Matching a required band gap within crystals that contain indium

The search covers 10 crystals that contain indium and seeks a band gap of 1.3 eV, within 0.1 eV. The band gap of each candidate is calculated separately with PBEsol in SIESTA 5.4.2. Before these calculations, all structures were relaxed with PBE.

Each candidate's mean atomic mass is known in advance and appears in the following table.

| candidate | mean atomic mass (u) |
|---|---|
| Sc2GaInN4 (P3m1) | 41.3 |
| ScInN2 (Amm2) | 46.9 |
| ScInN2 (Cmmm) | 46.9 |
| SrIn2Pt (Cmcm) | 128.1 |
| NaMn2InTe4 (I-42m) | 94.8 |
| In4Au (Ccce) | 131.2 |
| Ga5InN6 (P3m1) | 45.6 |
| InCuAuSb (P3m1) | 124.3 |
| ZnInPt6 (P4/mmm) | 168.8 |
| AlInCu (Amm2) | 68.4 |

Among crystals that contain indium, a higher mean atomic mass mostly goes with a smaller value of band gap, according to earlier results. The search makes use of this.

1. Starting with In4Au, the band gap is found to be 0.0 eV.
2. This result is too low, so the next candidate has a lower mean atomic mass: Sc2GaInN4, with 41.3 u. It gives 1.4 eV.

This crystal matches the target 1.3 eV, so the search stops here after two runs.